### Locating the biaxial strain in its plane at which Ge2CO2 (single layer) attains a target electron affinity

This search seeks the biaxial strain in its plane for which Ge2CO2 (single layer) has an electron affinity of 5.053 eV, with a tolerance of 0.010 eV. Each run is a PBE0@PBE calculation performed in GPAW 26.7.0. The calculations were performed on structures that had been relaxed with PBEsol beforehand. Calculations are available only at the following settings: -3, -1.5, 0, +1.5 and +3 %.

The search begins at -3 %, where the result is 4.817 eV. The initial calculation was made at an extreme setting and produced a value below the target. This leaves only settings on one side, and the search proceeds to 0 %, for which the result is 4.942 eV. The last two results, joined by a straight line, point to about +2.7 %. Calculation at the nearest available setting, +3 %, returns 5.053 eV. The result lies within the tolerance, so the search is concluded.